Search over biaxial strain in the (0001) plane for a target volume per atom of Bi2Te (P-3m1)

At which biaxial strain in the (0001) plane does the volume per atom of Bi2Te (P-3m1) reach 34.155 Å³, within 0.020 Å³? PBE+D3 calculations in VASP answer this. Runs can be done only at -0.75, 0, +0.75 and +1.5 %.

A first calculation at 0 % yields 34.291 Å³. So far the result is too high, and stretching a crystal usually gives it more volume. The search therefore moves to −0.75 % and obtains 34.144 Å³. The result is close enough to 34.155 Å³, and the search ends here. Exactly 34.155 Å³ would require about −0.694 %, by interpolation between the runs.